Finding the strain along the line at right angles to a shortest lattice vector under uniaxial stress that gives GeSb2Se4 (single layer) the band gap I want

The question is at which strain along the line at right angles to a shortest lattice vector under uniaxial stress the band gap of GeSb2Se4 (single layer) reaches 0.34 eV, within 0.01 eV, and r2SCAN calculations in GPAW are used to find it. Before these calculations, all structures had been relaxed with rev-vdW-DF2. Keep in mind that the available settings are limited to -2, -1, 0, +1 and +2 %.

Starting at 0 %, the calculation yields 0.29 eV. That is lower than wanted. To find out in which direction to move, a second run was done at -2 %, with the result 0.34 eV. The result is within the tolerance, which ends the search after two runs.